We look for a Fermi velocity of 2.699 ×10⁵ m/s, within 0.200 ×10⁵ m/s, among 12 crystals of the NiAs type. The Fermi velocity is calculated with LAK in VASP, one candidate at a time. For each candidate we already know the mean atomic mass. The table lists it.

| candidate | mean atomic mass (u) |
|---|---|
| HfN | 96.25 |
| MoC | 53.98 |
| ZrS | 61.64 |
| VN | 32.47 |
| CoB | 34.87 |
| CrTe | 89.80 |
| NiB | 34.75 |
| NiSb | 90.23 |
| PtSb | 158.42 |
| MoP | 63.46 |
| PdSb | 114.09 |
| PtB | 102.95 |

Among crystals of the NiAs type, a higher mean atomic mass mostly goes with a higher Fermi velocity, according to earlier results. That helps us pick the next candidate. Our first calculation is for CrTe. It gives 3.951 ×10⁵ m/s. We are above the target. So we look for a lower mean atomic mass. ZrS, at 61.64 u, gives 3.838 ×10⁵ m/s. That is too high. So next we pick a crystal with a lower mean atomic mass: CoB, at 34.87 u. It gives 4.678 ×10⁵ m/s. The rule of thumb fails for CoB. Its result is further from the target. Other things matter besides the mean atomic mass. We go on. We are above the target. So we look for a lower mean atomic mass. VN, at 32.47 u, gives 2.680 ×10⁵ m/s. Target met: VN comes out at 2.680 ×10⁵ m/s. In total we made four runs.